## Setting the band gap of MgIn2O4 (spinel) through the pressure

For MgIn2O4 (spinel), a band gap of 2.35 eV is wanted, within 0.02 eV. The pressure that gives it is found from PBEsol calculations in VASP. The runs are limited to 0, 5, 10 and 15 GPa.

At 0 GPa, a first value of 1.90 eV is obtained. Too low a value was returned by the first run. That run had been made at an extreme setting. For this reason the remaining candidates all lie on one side, and 10 GPa is taken next. The result is 2.21 eV. The last two runs are joined by a straight line. It meets the target at about 14.5 GPa. At 15 GPa, the nearest setting, 2.34 eV is found. The tolerance is met, so no further runs are needed.

The runs are collected in the table below. They are given in the order in which they were carried out.

\begin{tabular}{lr}
\hline
pressure (GPa) & band gap (eV) \\
\hline
0 & 1.90 \\
10 & 2.21 \\
15 & 2.34 \\
\hline
\end{tabular}